To find which of 12 crystals of space group F-43m reaches a formation energy of −2.9953 eV/atom within 0.1000 eV/atom, the candidates are calculated one after another with VASP 6.6.1 at the r2SCAN level. Previous calculations have established the mean nearest-neighbour distance for each candidate, and the table that follows gathers these results.

| candidate | mean nearest-neighbour distance (Å) |
|---|---|
| MgZrTlIr | 2.88 |
| Co4NiCuS8 | 2.21 |
| Cu2AgBi | 2.85 |
| CdAg2Pb | 3.04 |
| TiGeO4 | 1.76 |
| Mg2AuSn | 2.99 |
| CsAgMoS4 | 2.54 |
| Li2AuBi | 2.92 |
| BaNaTiBiO6 | 2.16 |
| MgSc4CdS8 | 2.52 |
| BaLiTiNbO6 | 2.14 |
| NaScHfTiO6 | 2.09 |

For crystals of space group F-43m, earlier results show that the mean nearest-neighbour distance and the formation energy mostly rise together, with a larger mean nearest-neighbour distance usually coinciding with a higher formation energy, and the search made use of this.

Calculated first, Co4NiCuS8 has a formation energy of −0.5437 eV/atom. The value lies above the target, which points to a candidate whose mean nearest-neighbour distance is smaller. For NaScHfTiO6, with 2.09 Å, the result is −3.0404 eV/atom. This value matches the target of −2.9953 eV/atom within the tolerance, so this crystal is the one sought.